Finding the biaxial strain in the (001) plane that gives WMoN2 (Pmm2) the wanted density

Using PBE in Quantum ESPRESSO, we look for the biaxial strain in the (001) plane at which the density of WMoN2 (Pmm2) equals 11.95 g/cm³ to within 0.03 g/cm³. Keep in mind that calculations are available only at 0, +1, +2 and +3 %, so the answer has to be one of these settings.

At 0 %, the first calculation yields 12.45 g/cm³.
So far the result is too high. Recall that stretching a crystal usually lowers its density. Following that, we try +2 % next and obtain 12.11 g/cm³.
Drawing a straight line through the last two results, we expect the target at about +2.9 %. The nearest setting we can use is +3 %, and it gives 11.95 g/cm³.
The target is met within the tolerance, and the search is complete.